This section concerns the pressure needed for the lattice parameter c of ZnPb2S3 (P-3m1) to reach 20.173 Å, within a tolerance of 0.006 Å. I ran MACE-MPA-0 calculations in MACE 0.3.16 at successive settings. Calculations can be carried out only at the following settings: 0, 0.5, 1, 1.5 and 2 GPa.

I started the search at 0 GPa, which gave 20.187 Å. It is known that pressure usually shortens the lattice parameters. As my value so far was too high, I moved to 0.5 GPa, where the calculation gave 20.156 Å. No available setting reached the target. The neighbouring settings 0 GPa and 0.5 GPa gave results on either side of 20.173 Å, but neither fell within the tolerance. The closer of the two was 0 GPa, with 20.187 Å, and a linear interpolation between them places the target at about 0.23 GPa.